**Finding the strain along [001] under uniaxial stress at which TiSnS4 (I-4) reaches a given minimum direct gap**

At what strain along [001] under uniaxial stress does the minimum direct gap of TiSnS4 (I-4) reach 1.176 eV, to within 0.010 eV? We answer this with calculations using PBEsol in SIESTA. Runs are available only at -3, -1.5, 0, +1.5 and +3 %, and no intermediate settings may be used.

At +3 %, the starting point, the result is 0.949 eV.

The first run sat at the very edge of the available settings, and its value came out too low. That leaves only one direction in which to move, so the next run uses +1.5 %. The result is 1.009 eV.

Drawing a straight line through the last two results, we expect the target near -2.7 %. We therefore run at -3 %, the closest setting available, and obtain 1.170 eV.

That is close enough to 1.176 eV to meet the tolerance, and the search is therefore finished.

For reference, every run from this exercise is collected in the following table in the order it was carried out.

```
strain (%),minimum direct gap (eV)
3,0.949
1.5,1.009
-3,1.170
```